Finding a crystal with a wanted band gap among crystals of space group P-4m2

Using HSE06 in VASP 6.6.1, I calculated the band gap for one candidate at a time, to find which of 8 crystals of space group P-4m2 reaches 2.24 eV within 0.10 eV. Before these calculations, the structures were relaxed with PBE.

The table below lists the mean atomic mass of each candidate, which was known beforehand:

```
candidate     mean atomic mass (u)
Ga2In4Sb3As3                  99.1
KLiPbN2                       56.3
YTaO4                         55.6
LaTaO4                        64.0
ScTaO4                        48.3
AlBAs2                        46.9
HfPbO4                        74.9
LuScAu2Sn2                   141.9
```

Among crystals of space group P-4m2, a higher mean atomic mass has mostly gone together with a smaller band gap in earlier results, and this guided the search.

The search began with Ga2In4Sb3As3, which gave 0.00 eV.

That is too low, so I took a crystal with a lower mean atomic mass next: YTaO4, with a mean atomic mass of 55.6 u. It gave 3.91 eV.

The last two results, taken on a straight line, point to a mean atomic mass of about 74.2 u. With 74.9 u, HfPbO4 comes nearest of the remaining candidates, and its result was 1.35 eV.

A straight line through the last two results puts the target at a mean atomic mass of about 68.2 u. Of the candidates left, LaTaO4 comes nearest, at 64.0 u, and it gave 3.50 eV.

I regret that the search ended without finding a crystal that meets the requirement. By the rule that guided it and by the results obtained, the mean atomic mass of the wanted crystal should fall between 64.0 u and 74.9 u. No untried candidate lies in that interval. Of all the crystals computed, HfPbO4 came closest, with 1.35 eV.